Calculations with MACE at the MACE-MPA-0 level are used to find the biaxial strain in the (10-10) plane at which TaMoN2 (P6_3/mmc) has a mean nearest-neighbour distance of 2.2164 Å ± 0.0010 Å. Calculations are available only at -1.5, -0.75, 0, +0.75 and +1.5 %.

The search starts at 0 %, which gives 2.2102 Å. The current value is too low. Since stretching a crystal usually moves its atoms apart, the next setting is +1.5 %, which gives 2.2165 Å. The result matches 2.2164 Å within the tolerance. The search ends after two runs.